Search over 10 films that contain molybdenum for a density of states near the Fermi level of 0.897 states/eV per atom within 0.030 states/eV per atom. Method: r2SCAN in the unnamed plane-wave code, one candidate per run. From earlier calculations, the candidates have the following mean nearest-neighbour distances.

\begin{tabular}{lrrr}
\hline
candidate & crystal structure & film & mean nearest-neighbour distance (Å) \\
\hline
Ta5W7Mo2(100) & – & 11 Å, Mo at the surface & 2.682 \\
NaMoO2(11-20) & R-3m & 8.5 Å & 2.098 \\
TaV2MoC4(010) & C2/m & 6.0 Å & 1.985 \\
TaMoCN(11-20) & P3m1 & 5.9 Å & 2.066 \\
HfMoCN(11-20) & P3m1 & 4.5 Å & 2.078 \\
Ru3Mo(0001) & P6\_3/mmc & 6.4 Å & 2.592 \\
Ba2MoO4(001) & I4/mmm & 13.5 Å & 2.238 \\
TaWMo2(010) & Cmm2 & 4.6 Å & 2.572 \\
WMoN(110) & P2/m & 9.9 Å & 2.102 \\
CoRe2Mo(10-10) & – & 9 Å, Mo at the surface & 2.596 \\
\hline
\end{tabular}

For films that contain molybdenum, earlier results link a larger mean nearest-neighbour distance mostly to a higher density of states near the Fermi level. The next candidate is picked accordingly.

1. For Ru3Mo(0001), tried first, the density of states near the Fermi level comes out at 1.137 states/eV per atom.
2. The result is too high. Ba2MoO4(001), with the smaller mean nearest-neighbour distance of 2.238 Å, follows and gives 0.452 states/eV per atom.
3. Too low. Next is TaWMo2(010), whose mean nearest-neighbour distance is larger (2.572 Å). Result: 0.981 states/eV per atom.

No remaining candidate lies in the required mean nearest-neighbour distance window of 2.238 Å to 2.572 Å, which follows from the results and the rule that guided the search. The search therefore stops here, after three runs. Closest was TaWMo2(010), at 0.981 states/eV per atom.